### A hunt through crystals that contain gallium for a given effective hole mass

Candidate by candidate, LDA calculations in SIESTA 5.4.2 test 15 crystals that contain gallium for an effective hole mass within 0.04 mₑ of 0.73 mₑ. All calculations start from crystal structures that PBE has already relaxed. Each candidate's band gap comes from earlier calculations and appears in the table below.

| candidate | structure | band gap (eV) |
|---|---|---|
| Al5GaIn6As2P10 | P1 | 1.04 |
| AlGaSbAs | Cm | 0.30 |
| ScAlGaN3 | P3m1 | 2.62 |
| Y2GaInO6 | P-6m2 | 2.04 |
| Al3Ga2Sb4As | Imm2 | 0.39 |
| GaInB2N4 | Pm | 1.93 |
| AlGaInP3 | P3m1 | 0.92 |
| AlGa4InN6 | Cm | 1.64 |
| GaIn2P3 | Cmc2_1 | 0.66 |
| AlGa5P6 | Pm | 1.48 |
| Ga3BP4 | P-43m | 1.11 |
| SrYGaO4 | I4mm | 3.66 |
| AlGaSbP | R3m | 0.30 |
| AlGa7As5P3 | Cm | 0.67 |
| Al4GaInN6 | R3 | 2.62 |

Earlier results for crystals that contain gallium show that those with a larger band gap mostly have a larger effective hole mass as well. This trend guides the choice of candidates.

The search starts with AlGaSbP. Its effective hole mass is 0.12 mₑ.

That is too low, so we pick a crystal with a larger band gap: AlGa4InN6, with 1.64 eV. It gives 0.44 mₑ.

Since the value lies below the target, we choose GaInB2N4 for its larger band gap, 1.93 eV. Its result is 0.75 mₑ.

This crystal fits the target, and the search finishes after three runs.